This entry tracks the search for the share of Si replaced by Sn that brings the mean nearest-neighbour distance of SiO2 (rutile) to 1.76 Å, within 0.01 Å, using PBEsol calculations in VASP. The available runs cover 0, 25, 50, 75 and 100 %, and nothing in between or beyond.

The search begins at 25 %, with a result of 1.80 Å.

That is too high, and one run doesn't show which way to go, so a second run follows at 0 %. It gives 1.77 Å. It is within the tolerance, so the search is done after two runs.